Calculations with r2SCAN in the unnamed plane-wave code are used to determine the biaxial strain in the (0001) plane at which the minimum direct gap of Mg3Zn2O5 (R-3m) equals 2.97 eV, within 0.01 eV. Structural relaxation preceded these calculations and was carried out with PBE. Calculations are available only at the following settings: -4.5, -3, -1.5 and 0 %.

The first run, at 0 %, gives 2.90 eV. The first run used the extreme setting at one end of the available range, and its value was already too low. Only settings on one side of it could therefore raise the value, and the next run used -1.5 %, which gave 2.97 eV. This lies within the tolerance of the target value, and the search ends here.